For TiSnTeSe2S (single layer), the biaxial strain in its plane is adjusted until the electron affinity comes to 5.689 eV, within 0.007 eV. The electron affinity is calculated with rSCAN in VASP. Before these calculations, all structures had been relaxed with PBE. Runs are available only at 0, +0.5, +1 and +2 %.

At 0 %, the first run gives 5.613 eV. The starting setting was the most extreme one available. Its value fell short of the target. Settings on the far side do not exist, so the search moved the other way. With +0.5 %, the value is 5.657 eV.

The last two runs, joined by a straight line, point to about +0.86 %. The next run is at +1 %, the nearest setting. It gives 5.691 eV. The search finished after three runs. The last result is within the tolerance.

All runs are listed below in the order they were made.

\begin{tabular}{lr}
\hline
strain (\%) & electron affinity (eV) \\
\hline
0 & 5.613 \\
0.5 & 5.657 \\
1 & 5.691 \\
\hline
\end{tabular}